## Finding the biaxial strain in the (001) plane that gives W2MoSe3S3 (Cm) a target strain normal to the plane

The aim is to find the biaxial strain in the (001) plane at which W2MoSe3S3 (Cm) has a strain normal to the plane of -0.560 % (tolerance 0.060 %). Calculations were run with GFN1-xTB in tblite 0.8.0. The available settings are limited to -1.5, -0.75, +0.75 and +1.5 %.

Run 1 is at -1.5 % and gives 0.548 %.

The value so far is too high. Since a crystal that is stretched in a plane usually gets thinner across it, the next run used -0.75 %, which gave 0.274 %.

Drawing a straight line through the last two results puts the target near +1.53 %. At +1.5 %, the nearest setting available, the value is -0.563 %.

That lies close enough to -0.560 %, and the search stops after three runs.